Among 17 crystals that contain bromine, we want the one whose minimum direct gap lies within 0.200 eV of 3.477 eV. We calculate the minimum direct gap for one candidate at a time with r2SCAN, using GPAW 26.7.0. From earlier calculations, the formation energy of each candidate is already known:

| candidate | structure | formation energy (eV/atom) |
|---|---|---|
| SrHBr | P4/nmm | −1.6763 |
| CsPbI2Br | Pmmm | −1.3943 |
| Tl2SeBr6 | Fm-3m | −0.6803 |
| Ag5Br4F | I4/mmm | −0.6058 |
| BaBr2 | Pnma | −2.6644 |
| Cs2IBr | Heusler | −2.0080 |
| Li3YBr6 | Fm-3m | −1.7671 |
| CsCdBr3 | P6_3/mmc | −1.6159 |
| CsPbIBr2 | Amm2 | −1.5062 |
| CsSnIBrCl | P4/mmm | −1.4143 |
| CsAsBr4 | Cmmm | −1.0177 |
| Cs2ZrI3Br3 | R3m | −1.8512 |
| RbZn2BBr2O3 | R32 | −1.9664 |
| CsSnBrCl2 | P4/mmm | −1.5729 |
| Cs3ScBr6 | Fm-3m | −2.1401 |
| K2GeBr6 | P2_1/c | −1.3507 |
| Ag3SBr | Fmm2 | −0.2796 |

Among crystals that contain bromine, a higher formation energy has mostly gone with a smaller minimum direct gap in earlier results, and this guides which candidate to try next.

The calculation for Li3YBr6, our first candidate, returns 3.737 eV. Since the value is too high, the next choice is SrHBr, whose formation energy of −1.6763 eV/atom is higher. It yields 4.279 eV. SrHBr went the wrong way, contrary to the rule of thumb. Clearly the formation energy does not decide everything here, and we carry on. To bring the value down toward the target, we try a higher formation energy. K2GeBr6, at −1.3507 eV/atom, gives 1.364 eV. A straight line through the last two results suggests a formation energy near −1.5867 eV/atom. CsSnBrCl2, at −1.5729 eV/atom, is the nearest remaining candidate and yields 0.668 eV. The rule of thumb failed for CsSnBrCl2, whose result moved away from the target. Formation energy is only part of the picture, and the search goes on. Since the value is too low, the next choice is CsCdBr3, whose formation energy of −1.6159 eV/atom is lower. It yields 3.560 eV. This crystal falls within the tolerance of the target, so the search ends with it.